The task is to identify, among 10 crystals that contain hafnium, one with a density of states near the Fermi level of 0.367 states/eV per atom within 0.010 states/eV per atom. Calculations with PBEsol in GPAW 26.7.0 are carried out for one candidate at a time.

The volume per atom of each candidate is known from earlier calculations and is listed below.

| candidate | structure | volume per atom (Å³) |
|---|---|---|
| ZrHf | WC type | 22.03 |
| HfWSi4 | Amm2 | 14.87 |
| Hf3C2 | P6_3/mmc | 14.94 |
| HfTa3Si2Ge2 | Pm | 16.12 |
| Hf3NbAlSi3 | Pm | 16.79 |
| HfTaSi4 | F222 | 15.02 |
| HfTa2CN2 | P3m1 | 11.01 |
| Hf2Si | I4/mcm | 18.27 |
| HfAl | Cmcm | 18.56 |
| Hf2SiGe | C2/m | 17.72 |

Among crystals that contain hafnium, earlier results indicate that a larger volume per atom mostly goes with a higher density of states near the Fermi level. The selection of candidates is guided accordingly.

The search started from ZrHf, for which the calculated density of states near the Fermi level is 0.908 states/eV per atom.

Since the value exceeds the target, the next candidate was chosen with a smaller volume per atom. This is HfWSi4, at 14.87 Å³, and the result was 0.447 states/eV per atom.

As the value is too high, the search moved to a smaller volume per atom, taking HfTa2CN2 (11.01 Å³). The outcome was 0.368 states/eV per atom.

As this agrees with the target of 0.367 states/eV per atom, the crystal in question is the one sought, found after three runs.